Task: find the shear strain between [11-20] and [1-100] at which the minimum direct gap of AlGa4P5 (R3m) reaches 2.186 eV, within 0.020 eV. Calculations with r2SCAN in VASP 6.6.1 answer this. Calculations can be set up at 0, +2.25, +4.5 and +6.75 % and at no other settings.

Starting at +2.25 % gives 2.095 eV. This is too low, and one run does not show which direction raises it. A second run at +6.75 % gives 1.853 eV. A linear estimate from the last two runs puts the target at about +0.6 %. The run at 0 %, the closest setting, gives 2.187 eV. With this result inside the tolerance, the search ends. It took three runs.

The table gives every run from the preceding steps, ordered as they were performed.

| strain (%) | minimum direct gap (eV) |
|---|---|
| 2.25 | 2.095 |
| 6.75 | 1.853 |
| 0 | 2.187 |